Task: among 8 crystals that contain carbon, find one with a formation energy of 0.51 eV/atom (tolerance 0.07 eV/atom). Method: LDA, in VASP, one candidate per run. Volume per atom of the candidates, from earlier calculations:

```
candidate  structure  volume per atom (Å³)
Si2Pb3C        I-4m2                  25.1
LiC12         P6/mmm                   8.3
SiSnPbC         P3m1                  19.9
ZrTi2C3       I4/mmm                  10.8
ScAg3C         Pm-3m                  15.4
TaMo3C4        Pm-3m                  10.3
HfTi2C2N        I4mm                  10.4
GePb5C4          R3m                  20.2
```

Earlier results for crystals that contain carbon show that those with a larger volume per atom mostly have a higher formation energy. This guides the choice among the candidates. First, LiC12. Result: -0.03 eV/atom. Below the target, so the choice moves to a larger volume per atom. ZrTi2C3 (10.8 Å³) gives -0.84 eV/atom. The result for ZrTi2C3 moved away from the target, against the rule of thumb. So volume per atom is not all that counts. The search continues. Since the last result is too low, the next candidate has a larger volume per atom: GePb5C4, at 20.2 Å³, giving 1.33 eV/atom. A straight line through the last two results puts the target at a volume per atom of about 16.6 Å³. Nearest among those left: ScAg3C (15.4 Å³), which gives 0.55 eV/atom. The result matches the target 0.51 eV/atom, so this is the crystal looked for. The search stops after four runs.